To find the biaxial strain in the (0001) plane that brings the mean nearest-neighbour distance of ScInN2 (P3m1) to 2.102 Å (within 0.001 Å), I ran a series of revPBE+D3(BJ)-ATM calculations with the unnamed code. You can't pick an arbitrary value here. Runs are possible only at -3, -2, -1 and 0 %.

A first calculation at 0 % comes out at 2.113 Å.

The value so far is too high. Since stretching a crystal usually moves its atoms apart, the next setting to try is -2 %, and that gives 2.102 Å. The result is within the tolerance around the target, which ends the search after two runs.